We seek the thickness of a film with (100) faces at which the work function of TaVN2 (Imm2) reaches 4.28 eV within 0.01 eV, using calculations with PBEsol in VASP 6.6.1. Runs exist for 4.3, 5.7, 7.1 and 8.5 Å and for no other setting.

We start at 4.3 Å, which gives 4.03 eV. The value from the first run, made at an extreme setting, is below the target. The search therefore moves to the settings on one side, starting with 7.1 Å, which gives 4.32 eV. The target lies between the results at 4.3 Å and 7.1 Å, so the next run is at 5.7 Å, between them. It gives 4.28 eV. The target of 4.28 eV is thus met within tolerance, after three runs.